Using PBEsol in VASP, we look for the share of C replaced by N at which the lattice parameter c of Nb2C (CdI2 type) comes to 4.9427 Å, with a tolerance of 0.0020 Å. We can only run the calculations at 0, 11.11, 16.67 and 25 %.

The search starts at 25 %, where the result is 4.9111 Å.

I start at one end of the range, and the result falls short. This leaves settings on one side only. With 11.11 %, the value becomes 4.9353 Å.

The last step goes in the right direction but not far enough, so we move on to 0 %. This gives 4.9472 Å.

The search ends here without a setting that works. Between 0 % and 11.11 % the result crosses 4.9427 Å, but both values fall outside the tolerance. Of the two, 0 % comes closest with 4.9472 Å. A straight line between them hits the target at roughly 4.2 %.